Goal: a strain normal to the plane of −0.81 % for AlGaInN3 (P3m1), within 0.09 %, set by biaxial strain in the (0001) plane. All runs are PBE calculations in GPAW. Only the following settings are available for runs: -1.5, -0.75, +0.75 and +1.5 %.

Starting at −0.75 % gives 0.43 %. The value is too high. Since a crystal that is stretched in a plane usually gets thinner across it, the next run uses +0.75 %, which gives −0.42 %.

From a straight line through the last two points, the target lies near +1.44 %. At +1.5 %, the nearest setting, the result is −0.85 %. This is close enough to −0.81 %. The search is complete.

The table below lists all runs described above, in the order in which they were made.

| strain (%) | normal strain (%) |
|---|---|
| −0.75 | 0.43 |
| 0.75 | −0.42 |
| 1.5 | −0.85 |